Progress on finding a wanted minimum direct gap among crystals of 5 elements

Our aim is a crystal with a minimum direct gap of 1.888 eV, within 0.080 eV, among 12 crystals of 5 elements. We calculate candidates one after the other with LDA in VASP 6.6.1.

The following table collects the formation energy of the candidates from earlier calculations.

```
candidate	formation energy (eV/atom)
NaZnCO3F (P-6m2)	-1.95
Cs2Hg2Sb2SeS5 (Cm)	-0.60
HfSiGeSnO8 (P-1)	-2.70
ZrHf2Si2SnO12 (C2)	-3.03
BaCaHfTiO6 (I-4)	-3.63
CsRbAl2BrCl5 (Imm2)	-1.68
NaZrNbPbO6 (F-43m)	-2.82
CsRbGa2BrCl5 (Imm2)	-1.56
Sr2ZrHfS2O4 (I4/m)	-3.04
SrCaZrHfO6 (F-43m)	-3.64
BaNaZrTaO6 (F-43m)	-3.33
MgZnCdHg3Te6 (P1)	-0.32
```

The choice follows a trend from earlier results for crystals of 5 elements: where the formation energy is higher, the minimum direct gap is mostly smaller. First we calculate ZrHf2Si2SnO12 and obtain 3.843 eV. The result is too high, so we move to a crystal with a higher formation energy: Cs2Hg2Sb2SeS5, with -0.60 eV/atom. It gives 1.311 eV. We are below the target and move to a lower formation energy: CsRbGa2BrCl5, at -1.56 eV/atom, yields 1.627 eV. A linear estimate from the last two results suggests a formation energy of roughly -2.35 eV/atom. The closest remaining candidate is HfSiGeSnO8, with -2.70 eV/atom, whose calculation yielded 2.323 eV. By linear estimate from the last two results, the target lies near a formation energy of -1.99 eV/atom. The closest remaining candidate, NaZnCO3F at -1.95 eV/atom, gives 2.108 eV. To bring the value down, we take CsRbAl2BrCl5, a crystal with a higher formation energy of -1.68 eV/atom. The result is 1.870 eV. With 1.870 eV, CsRbAl2BrCl5 reaches the target of 1.888 eV. The search takes six runs.